### Which biaxial strain in the (001) plane gives BaZr2SnO6 (Pmm2) the wanted volume per atom

For BaZr2SnO6 (Pmm2), the biaxial strain in the (001) plane that gives a volume per atom of 14.70 Å³, within 0.01 Å³, is sought here with r2SCAN in the unnamed plane-wave code. Calculations can be carried out only at the following settings: -1, -0.5, 0, +0.5 and +1 %.

At 0 %, the first run gives 14.76 Å³. So far the result is too high, and stretching a crystal usually gives it more volume. This points to -1 % as the next setting, which yields 14.64 Å³. Next, a linear estimate through the last two runs gives about -0.50 %, so the run is made at -0.5 %, the nearest available. It gives 14.70 Å³. That result lies within the tolerance, so the search stops here after three runs.

For reference, the complete set of runs is collected here in the order they were made.

<table>
<tr><th>strain (%)</th><th>volume per atom (Å³)</th></tr>
<tr><td>0</td><td>14.76</td></tr>
<tr><td>-1</td><td>14.64</td></tr>
<tr><td>-0.5</td><td>14.70</td></tr>
</table>